Goal: a mean nearest-neighbour distance of 2.667 Å for Mg4Te3Se (P3m1), within 0.001 Å, by choosing the biaxial strain in the (0001) plane. Method: LDA, run in Quantum ESPRESSO. Runs are available only at -1.5, -1, -0.5 and 0 %.

First run: at 0 %, the result is 2.672 Å. At this point the value is too high. A known fact helps here: stretching a crystal usually moves its atoms apart. It points the search toward −1 %. The value for −1 % is 2.663 Å.

Draw a straight line through the last two results. It meets the target near −0.56 %. We run the nearest setting, −0.5 %, and get 2.667 Å. This meets the target within the tolerance. The search took three runs.